Here we search 15 films with (100) faces for one with a work function of 4.589 eV, accepting a deviation of 0.040 eV. The calculations, made one candidate at a time, use PBEsol in VASP. For each candidate, the mean nearest-neighbour distance is known from earlier calculations and is shown below.

```
candidate         crystal structure                     film  mean nearest-neighbour distance (Å)
PdPtSiGe(100)                Pmn2_1                    7.2 Å                                2.401
Ge2Sn3Sb5(100)                    –  15 Å, Ge at the surface                                2.932
WMo5(100)                      C2/m                   11.5 Å                                2.606
Sc2AlIn2N5(100)                C2/m                    4.6 Å                                2.077
NiSi(100)                      Pnma                   12.8 Å                                2.263
NbVO4(100)                    I-4m2                    3.9 Å                                1.866
TiNiSi2(100)                   Pmmn                    5.8 Å                                2.332
CoNiSi4(100)                      –   8 Å, Co at the surface                                2.294
TiMoSi3Ge(100)                   C2                    6.2 Å                                2.526
Cu2As(100)                   P4/nmm                    7.5 Å                                2.423
Ru3W3Se2O10(100)                  –  10 Å, Se at the surface                                1.989
TiPt(100)                      Pmma                    6.9 Å                                2.659
BaNiS2(100)                  P4/nmm                    8.7 Å                                2.427
LiFeAs(100)                  P4/nmm                    5.6 Å                                2.391
CoNiSi2(100)                 Pmn2_1                    4.7 Å                                2.223
```

It helps to know a trend seen in earlier results for films with (100) faces: a larger mean nearest-neighbour distance usually comes with a smaller work function. We rely on this trend when picking candidates. We begin with NiSi(100). Its work function comes out as 4.884 eV. The result exceeds the target. Following the rule of thumb, we move to a larger mean nearest-neighbour distance and calculate BaNiS2(100), whose mean nearest-neighbour distance is 2.427 Å. The result is 3.995 eV. Assuming a straight line through the two most recent points, the target should correspond to a mean nearest-neighbour distance of about 2.317 Å. We therefore calculate TiNiSi2(100), whose mean nearest-neighbour distance of 2.332 Å is closest, and obtain 4.602 eV. This crystal therefore meets the target of 4.589 eV, and the search is complete. It took three runs.